Which of the crystals that contain chromium has the wanted maximum atomic spin moment

We search 11 crystals that contain chromium for one with a maximum atomic spin moment of 2.434 μB. A deviation of up to 0.060 μB is accepted. Each candidate is calculated in turn with PBEsol in VASP. We already have the volume per atom of each candidate from earlier calculations. The values are as follows.

```json
[
  {"candidate": "CrPO4", "structure": "Cmcm", "volume per atom (Å³)": 10.240},
  {"candidate": "CrGe2Se2S", "structure": "Immm", "volume per atom (Å³)": 19.469},
  {"candidate": "Li2CrSe2", "structure": "P-4m2", "volume per atom (Å³)": 20.425},
  {"candidate": "TiCrCN", "structure": "R3m", "volume per atom (Å³)": 8.959},
  {"candidate": "CrGe2SeS2", "structure": "Immm", "volume per atom (Å³)": 18.506},
  {"candidate": "CrFeNiPt", "structure": "Pmm2", "volume per atom (Å³)": 12.132},
  {"candidate": "Cr3FeS8", "structure": "R-3", "volume per atom (Å³)": 14.185},
  {"candidate": "Ba2VCrO6", "structure": "P4/mmm", "volume per atom (Å³)": 11.954},
  {"candidate": "Sr2CrWO6", "structure": "Fm-3m", "volume per atom (Å³)": 11.813},
  {"candidate": "NbCrWN3", "structure": "Imm2", "volume per atom (Å³)": 9.732},
  {"candidate": "CrSiO4", "structure": "Cmmm", "volume per atom (Å³)": 8.632}
]
```

For crystals that contain chromium, earlier results link volume per atom and maximum atomic spin moment. When the volume per atom is larger, the maximum atomic spin moment is mostly larger as well. This guides the search.

1. CrSiO4 is the first candidate. It gives a maximum atomic spin moment of 2.024 μB.
2. The value is too low. We therefore choose a crystal with a larger volume per atom. That crystal is Ba2VCrO6, with 11.954 Å³. It gives 2.044 μB.
3. Since the result is too low, the next candidate has a larger volume per atom. It is CrFeNiPt, whose volume per atom is 12.132 Å³. The calculation gives 2.453 μB.

The result lies within the tolerance. So this is the crystal sought.